Which share of P replaced by As gives AlP (zinc blende) the wanted maximum zone-centre vibration frequency

For AlP (zinc blende), we vary the share of P replaced by As and calculate the maximum zone-centre vibration frequency with PET-MAD-S 1.6+D3(BJ) in UPET until it meets 442 cm⁻¹, within 2 cm⁻¹. Our setup supports runs at 0, 25, 50, 75 and 100 % only.

A first run at 50 % returns 417 cm⁻¹.

This is too low, and one run does not show which way to move, so the second run goes to 100 %. It gives 391 cm⁻¹.

A straight line through the two latest results meets the target near 2 %, so the next run uses 0 % and returns 441 cm⁻¹.

The target of 442 cm⁻¹ is met within the tolerance, so no further run is needed.